Among 11 films that contain oxygen, one with an electron affinity of 3.481 eV, within 0.100 eV, was sought. Each candidate was calculated in turn with vdW-DF-cx in SIESTA. The crystal structures had been relaxed with PBEsol before these calculations.

Values of the band gap were available from earlier calculations for all candidates. They are collected in the table below.

| candidate | crystal structure | film | band gap (eV) |
|---|---|---|---|
| ZrO2(100) | Pca2_1 | 10.5 Å | 3.518 |
| CdSnO3(0001) | R-3 | 10.0 Å | 1.699 |
| Ba2ZrO4(001) | I4/mmm | 20.2 Å | 2.925 |
| Al4GeO8(001) | C2/m | 7.6 Å | 1.732 |
| ZrGeO4(001) | I4_1/a | 5.3 Å | 3.705 |
| NbAlO4(100) | C2/m | 5.8 Å | 3.575 |
| AlInO3(11-20) | R3c | 10.3 Å | 1.848 |
| HfO2(100) | Pca2_1 | 7.8 Å | 4.083 |
| In2Ag3BiO6(010) | C2/m | 5.1 Å | 1.157 |
| MgZn3O4(010) | Cm | 8.1 Å | 1.881 |
| ZrHfO4(110) | I4_1/a | 3.6 Å | 3.644 |

Among films that contain oxygen, a larger band gap mostly went with a smaller electron affinity in earlier results, and the search made use of this.

1. First, HfO2(100) was calculated, giving 3.045 eV.
2. This was too low, so a crystal with a smaller band gap came next: ZrGeO4(001), with a band gap of 3.705 eV. It gave 3.551 eV.

ZrGeO4(001) met the target with 3.551 eV, after two runs.